We look for a crystal among 11 crystals that contain silver whose density is 11.369 g/cm³, within 0.300 g/cm³. The density is calculated with MACE-MPA-0, using MACE 0.3.16, for one candidate after the other. The table below lists the mean atomic mass of each candidate, which is already known.

```
candidate	structure	mean atomic mass (u)
Ga2Ag2SeS3	P1	66.3
Mn2CoAgSb2	R3m	86.7
CsRbAg2F6	I422	54.8
MgAg2SiS4	P1	49.5
LiTaNbAgO6	R3	48.5
Zr2Ag	I4/mmm	96.8
MnAgPtPb	F-43m	141.3
InAg	R-3m	111.3
TaAg3	Cu3Au type	126.1
In2AgAu6Pd	P3m1	162.6
Li2Al3AgO6	C2/m	24.9
```

In earlier results for crystals that contain silver, the mean atomic mass and the density mostly rise together, so a higher mean atomic mass points to a higher density. This guides the choice.

The first candidate is MnAgPtPb, with a density of 12.636 g/cm³. Since the result is above the target, we look for a lower mean atomic mass. TaAg3, at 126.1 u, gives 11.538 g/cm³. With a result this close to 11.369 g/cm³, this crystal is the answer, found after two runs.